### Searching crystals of space group P3m1 for a chosen minimum direct gap

This entry searches 9 crystals of space group P3m1 for a minimum direct gap of 3.03 eV. A deviation of 0.10 eV is accepted. Each candidate is calculated in turn with LDA in GPAW. These calculations start from structures relaxed with r2SCAN. The mean atomic mass of each candidate is already known. The table lists it.

```
candidate   mean atomic mass (u)
YAlN2                       36.0
TiSi3O8                     21.7
HfSi3O8                     32.6
GaAlAs2                     61.6
ZnPb3Se2S2                 113.6
ZrSi4C5                     26.4
ZrSi3O8                     25.3
Ga5InP6                     54.1
ZrHfSnO6                    53.8
```

For crystals of space group P3m1, the mean atomic mass and the minimum direct gap tend to move in opposite directions. A higher mean atomic mass usually means a smaller minimum direct gap. The search uses this pattern. First, ZrSi3O8 is calculated. It gives 4.41 eV. This is above the target. The next candidate should have a higher mean atomic mass. The choice is ZrHfSnO6 (53.8 u), which gives 2.96 eV. This result meets the target of 3.03 eV. The search ends with this crystal.